Goal: a transverse strain of -1.470 % for MnPd (CsCl type), within 0.100 %, by adjusting the strain along [001] under uniaxial stress. All runs use PBEsol in VASP 6.6.1. In this workflow I am limited to the settings -2, -1, +1 and +2 %.

The first run, at -1 %, gives 0.727 %. The value so far is too high. Since a crystal that is stretched in one direction usually shrinks across it, I moved to +2 %, which gave -1.437 %. The search is complete after two runs, as the result falls within the tolerance.